# Finding the biaxial strain in the (001) plane at which AlB3PN3 (Cm) reaches a target minimum direct gap

This section seeks the biaxial strain in the (001) plane that brings the minimum direct gap of AlB3PN3 (Cm) to 0.82 eV, within 0.01 eV. The calculations are done with GFN1-xTB in tblite 0.8.0. Within this work, runs are possible at 0, +1, +2 and +3 % and at no other settings.

First, 0 % is tried, giving 0.75 eV. Because the opening run already used the outermost setting and came out too low, the search could move in one direction only. The next run used +2 %, with the result 0.87 eV. The last two runs, joined by a straight line, place the target at about +1.2 %. At +1 %, the nearest setting to that, the result is 0.83 eV. Since this result is close enough to the target of 0.82 eV, the search ends.